For Li (hcp), the volume per atom should be 21.151 Å³, within 0.070 Å³. Which biaxial strain in the (11-20) plane gives this? PBEsol calculations in GPAW are used to find out. Runs are possible only at 0, +1.2, +2.4 and +3.6 %.

The calculation at +2.4 % comes first. It gives 21.020 Å³. So far the value is too low. Since stretching a crystal usually gives it more volume, we move to +3.6 %. The result is 21.355 Å³. No available setting hits 21.151 Å³. It lies between the results for +2.4 % and +3.6 %, and both are outside the tolerance. The best is +2.4 %, with 21.020 Å³. A straight line between the two results gives about +2.9 %.